**Candidates for a target band gap among crystals that contain nitrogen**

This section searches 10 crystals that contain nitrogen for one with a band gap of 1.8 eV to within 0.2 eV, calculating the band gap of each candidate in turn with G0W0@PBE in VASP 6.6.1. All structures had been relaxed with PBE before these calculations. For all candidates the mean atomic mass is available in advance, as listed below.

```json
[
  {"candidate": "ScInAsN", "structure": "P3m1", "mean atomic mass (u)": 62.2},
  {"candidate": "TiSi2GeN4O2", "structure": "P1", "mean atomic mass (u)": 26.5},
  {"candidate": "ScAl2InN4", "structure": "P3m1", "mean atomic mass (u)": 33.7},
  {"candidate": "Li7AgAuN3", "structure": "R3m", "mean atomic mass (u)": 33.0},
  {"candidate": "Sc2AlInN4", "structure": "P-4m2", "mean atomic mass (u)": 36.0},
  {"candidate": "BN", "structure": "wurtzite", "mean atomic mass (u)": 12.4},
  {"candidate": "Al2GaBN4", "structure": "P3m1", "mean atomic mass (u)": 23.8},
  {"candidate": "MgSiN2", "structure": "R3m", "mean atomic mass (u)": 20.1},
  {"candidate": "B2PN", "structure": "P-4m2", "mean atomic mass (u)": 16.7},
  {"candidate": "Na2LiC3N3O3", "structure": "Cm", "mean atomic mass (u)": 14.9}
]
```

Trend for crystals that contain nitrogen from earlier results: higher mean atomic mass, mostly smaller band gap. The search follows this trend.

Starting with Al2GaBN4 gives 4.7 eV.

Above target, so the next choice is Sc2AlInN4, with a higher mean atomic mass of 36.0 u. It yields 2.5 eV.

This is too high, so a crystal with a higher mean atomic mass is next: ScInAsN, with a mean atomic mass of 62.2 u. It gives 0.7 eV.

Search ended without a match. From the results obtained and the search rule, the wanted crystal should have a mean atomic mass between 36.0 u and 62.2 u. No untried candidate falls in this interval. Closest result: Sc2AlInN4, with 2.5 eV.